We want to find the pressure at which Sn2TeS3 (C2) has a band gap of 1.43 eV, with a tolerance of 0.02 eV. To do this, we run PBE+D3 calculations in Quantum ESPRESSO at several settings. Keep in mind that a different method, r2SCAN, was used to relax the crystal structures before these calculations were done. Runs were not possible at arbitrary settings. We could use 0, 0.5, 1 and 1.5 GPa and no others.

To start, we try 0 GPa, which gives 1.47 eV. With the starting setting at one extreme and its result too high, the remaining options all lay in one direction. Following that direction, 0.5 GPa was run next and gave 1.38 eV. The target of 1.43 eV falls between the results of the neighbouring settings 0 GPa and 0.5 GPa. Because neither result is within the tolerance and there is nothing in between to try, the search ends here. The closest result, 1.47 eV, comes from 0 GPa. A straight-line estimate between the two gives about 0.22 GPa.